Finding the share of In replaced by Al at which In2TeSe (single layer) reaches a target lattice parameter b

At which share of In replaced by Al does the lattice parameter b of In2TeSe (single layer) reach 20.85 Å, within 0.07 Å? Calculations with r2SCAN in VASP should answer this. Keep in mind that runs are restricted to 0, 33.3, 66.7, 83.3 and 100 %.

Run one is at 33.3 % and yields 21.27 Å.

The value is above the target. To see which way the setting acts, we try 66.7 % and get 20.84 Å.

Good enough. The search is finished.